Runs with SevenNet-0 in SevenNet are used to find the biaxial strain in the (001) plane at which InN (rock salt) reaches a volume per atom of 13.25 Å³. A deviation of up to 0.02 Å³ is accepted. Calculations can be done for -1.5, -0.75, 0, +0.75 and +1.5 % and for no other setting.

First run: at 0 %, the value is 13.07 Å³. The current value is too low. The next setting follows from physics, because stretching a crystal usually gives it more volume. We choose +1.5 %. It yields 13.26 Å³. The result lies within the tolerance. No further runs are needed.